**The distance to the site's neighbours of Se (Pbam) as a function of share of Se replaced by I: work so far**

The question for Se (Pbam) is at which share of Se replaced by I its distance to the site's neighbours reaches 3.2688 Å, within 0.0200 Å. We answer it with PBEsol calculations in VASP 6.6.1. We can run the calculation at 0, 3.12, 6.25 and 12.5 %, but not at settings between these values.

Our first calculation was done at 0 %. It gives 2.8206 Å. The first run already used the setting at the end of the range, and its value came out too low. Only settings on one side remain, so the next run used 6.25 %, which gave 3.0583 Å. The last two runs define a straight line that crosses the target at about 11.8 %. At 12.5 %, the closest setting we can use, the result is 3.2763 Å. That result falls inside the tolerance, and the search ends after three runs.